### GaN (wurtzite): finding the biaxial strain in the (0001) plane that gives the wanted volume per atom

The task: find the biaxial strain in the (0001) plane at which GaN (wurtzite) has a volume per atom of 11.80 Å³, within 0.03 Å³. We use LAK in VASP 6.6.1 for each run. Keep the available settings in mind. They are -1.5, -0.75, 0, +0.75 and +1.5 %, and nothing in between.

We start at -0.75 %. The result is 11.63 Å³.

The last value was too low. Since stretching a crystal usually gives it more volume, the right move is toward +0.75 %. The result there is 11.92 Å³.

Draw a straight line through the last two results. It hits the target near +0.13 %. We run at 0 %, the closest setting we have, and get 11.78 Å³.

That is within the tolerance, so the search stops here.